The aim is to find, among 11 crystals of space group P6_3/mmc, one with a density of 4.246 g/cm³, within 0.200 g/cm³. Candidates are calculated one by one with LDA in SIESTA. The table below lists the mean atomic mass already known for each candidate.

| candidate | mean atomic mass (u) |
|---|---|
| InSe | 96.9 |
| Nb2AlC | 56.2 |
| Ti2AlC | 33.7 |
| NaLiSe2 | 47.0 |
| ScInO3 | 41.6 |
| AgGeB | 63.8 |
| Na3N | 20.7 |
| NbTe2 | 116.0 |
| Ti2CS | 35.0 |
| Al3Si | 27.3 |
| LiMg2Pt | 62.7 |

For crystals of space group P6_3/mmc, previous results link a higher mean atomic mass to a higher density in most cases, which informs the next choice.

For Nb2AlC, the first candidate, the density comes out as 6.612 g/cm³. This is too high, so the next candidate has a lower mean atomic mass: Na3N, with 20.7 u. It gives 2.265 g/cm³. The straight line through the last two results reaches the target at a mean atomic mass of about 36.9 u, and Ti2CS (35.0 u) is closest among those left. It gives 4.875 g/cm³. A linear estimate from the last two results gives a mean atomic mass of about 31.6 u. The closest remaining candidate is Ti2AlC (33.7 u), which yields 4.182 g/cm³. Ti2AlC gives 4.182 g/cm³, which meets the target of 4.246 g/cm³. The search took four runs.